Among 12 films that contain gallium, which reaches an electron affinity of 3.67 eV to within 0.02 eV? Unnamed-code calculations with r2SCAN, one candidate at a time, will tell. The candidates and their band gaps, as obtained in earlier calculations:

| candidate | crystal structure | film | band gap (eV) |
|---|---|---|---|
| AlGa2In3P6(100) | C2 | 18.0 Å | 1.5 |
| SrAlGaSe4(101) | P4/nbm | 12.0 Å | 2.3 |
| GaInSb2(11-20) | P3m1 | 4.5 Å | 1.6 |
| AlGa2As3(100) | Imm2 | 8.0 Å | 1.4 |
| GaCdSbSe(11-20) | R3m | 15.1 Å | 1.2 |
| Ga2BiSb(11-20) | R3m | 11.2 Å | 0.3 |
| Ga2In3As3P2(11-20) | R3m | 6.2 Å | 0.7 |
| Ga3AsN2(110) | Cmc2_1 | 10.3 Å | 1.6 |
| AlGa2In2P5(010) | Cm | 7.9 Å | 1.6 |
| GaIn2P3(11-20) | P3m1 | 4.1 Å | 2.2 |
| Ga2In3As5(11-20) | R3m | 8.4 Å | 1.3 |
| Ga10Hg5Se6S4(010) | – | 9 Å, S at the surface | 1.2 |

Among films that contain gallium, a larger band gap has mostly gone with a smaller electron affinity in earlier results, and the search uses this.

We start with Ga2In3As3P2(11-20) and obtain 4.56 eV. The result is above the target. We move to a larger band gap and take SrAlGaSe4(101) (2.3 eV), which gives 3.68 eV. This crystal is the one sought, and the search ends here.